Which of 14 films that contain germanium has an ionisation energy of 4.798 eV, within 0.100 eV, is determined with r2SCAN in VASP 6.6.1, the ionisation energy being calculated for one candidate at a time. Earlier calculations give the following values of the mean nearest-neighbour distance for the candidates.

| candidate | crystal structure | film | mean nearest-neighbour distance (Å) |
|---|---|---|---|
| Si2GeN4(010) | P2_1/m | 7.4 Å | 1.7010 |
| Ca2GeSn(010) | Amm2 | 4.6 Å | 2.8909 |
| GeSnO4(100) | I-4m2 | 7.8 Å | 1.8849 |
| Si2GeC(110) | I-42d | 3.5 Å | 1.9200 |
| Si6GeC(010) | Cm | 7.3 Å | 2.1018 |
| Li2GePbS4(100) | I-42m | 13.0 Å | 2.3682 |
| CdGeAs2(110) | I-42d | 8.4 Å | 2.4619 |
| ZrGeO4(101) | I4_1/a | 13.3 Å | 1.8243 |
| Ca2Ge(010) | Pnma | 7.2 Å | 2.8975 |
| Ge2SnTe2Se(11-20) | P3m1 | 6.3 Å | 2.6419 |
| SrGeTeO6(11-20) | P312 | 5.1 Å | 1.8778 |
| GeSnSe2(110) | Cmc2_1 | 8.3 Å | 2.6044 |
| GeSnTeSe(11-20) | R3m | 10.5 Å | 2.6769 |
| Mg2Ge3O8(100) | C2/m | 4.9 Å | 1.8766 |

Earlier results for films that contain germanium indicate that a larger mean nearest-neighbour distance mostly comes with a lower ionisation energy, and the candidates are chosen with this in mind.

The search starts with Mg2Ge3O8(100), giving 5.409 eV.

The result exceeds the target, and a candidate with a larger mean nearest-neighbour distance is therefore chosen, namely Si2GeC(110) (1.9200 Å). It yields 5.136 eV.

Since the target has been exceeded, Si6GeC(010) is chosen for its larger mean nearest-neighbour distance of 2.1018 Å, and it gives 5.051 eV.

With a straight line through the last two results, the target is placed at a mean nearest-neighbour distance of about 2.6429 Å. Of the candidates left, Ge2SnTe2Se(11-20) is nearest, at 2.6419 Å, and the result is 5.072 eV.

The result for Ge2SnTe2Se(11-20) moved away from the target, against the rule of thumb, so the mean nearest-neighbour distance is not all that counts. The search is continued. As the value is too high, GeSnTeSe(11-20) is calculated next, its mean nearest-neighbour distance being larger at 2.6769 Å. The result is 4.783 eV.

The crystal sought is thus found after five runs.